# Searching over biaxial strain in the (0001) plane for a target density in BaSr2Ti3O9 (P-3m1)

The task is to find the biaxial strain in the (0001) plane at which BaSr2Ti3O9 (P-3m1) has a density of 5.41 g/cm³. A result within 0.01 g/cm³ counts. We use PBEsol in ABINIT 10.8.3. We can only run the calculation at a fixed set of settings. These are 0, +0.75, +1.5 and +2.25 %.

First try: +0.75 %. This gives 5.47 g/cm³.

Physics tells us that stretching a crystal usually lowers its density. The value is too high, so we step to +2.25 %. The result is 5.35 g/cm³.

From a straight line through the last two results, we expect the target near +1.50 %. The nearest setting on offer is +1.5 %. There we get 5.41 g/cm³.

This is within the tolerance, and the search ends. In total we made three runs.